This memo describes a search for the strain along [11-20] under uniaxial stress at which HfTi2Nb2N5 (R-3m) has a uniaxial stress of 3.135 GPa, within 0.600 GPa. Each run is a calculation with PET-MAD-S 1.6 in UPET 0.3.1. Calculations can be run only at the following settings: -2.4, -1.2, +1.2 and +2.4 %.

We start at -2.4 %, which gives -6.332 GPa. So far the result is too low. It is known that more stretching needs more tensile stress, and this points to +1.2 % as the next setting. That run gives 3.004 GPa. That is within the accepted range of the target, so the search finishes here.